# Tuning the volume per atom of BaF2 (fluorite) by biaxial strain in the (110) plane

At which biaxial strain in the (110) plane does the volume per atom of BaF2 (fluorite) reach 20.20 Å³, within 0.03 Å³? Calculations with PBE in VASP answer this. The runs are limited to -3, -2, -1 and 0 %.

We start at -3 %. The result is 19.98 Å³. The current value is too low. The next setting follows from physics, because stretching a crystal usually gives it more volume. We choose -2 %. It yields 20.21 Å³. The result lies within the tolerance. No further runs are needed. Exactly 20.20 Å³ would fall at about -2.04 %, interpolated between the runs.